# A search among crystals that contain lithium for a given minimum direct gap

The target is a minimum direct gap of 2.5 eV, within 0.1 eV, among 11 crystals that contain lithium. We evaluate the candidates singly with PBEsol in GPAW 26.7.0. Earlier calculations give the mean nearest-neighbour distance of each candidate, as the table lists.

```
candidate   structure  mean nearest-neighbour distance (Å)
Na5LiS6          Amm2                                2.481
BaLiBi          P-6m2                                3.101
LiY3TeSeS3        P-6                                2.511
Li2MgSnS4          Pc                                2.409
LiZnSb         P6_3mc                                2.707
LiGaTe2         I-42d                                2.652
NaLiSe2      P6_3/mmc                                2.678
LiTlI2         P4/mmm                                3.406
Li6MoO6           R-3                                1.930
LiGaTeS          Aem2                                2.423
Cs2LiGaCl6     P4/mmm                                2.604
```

Among crystals that contain lithium, a larger mean nearest-neighbour distance mostly goes with a smaller minimum direct gap, according to earlier results. The search uses this to pick the next candidate. For LiGaTe2, the first candidate, we obtain a minimum direct gap of 1.7 eV. Too low. The next candidate, Li2MgSnS4, has a smaller mean nearest-neighbour distance (2.409 Å) and yields 2.5 eV. It is the crystal the search is after, so no further candidate is checked.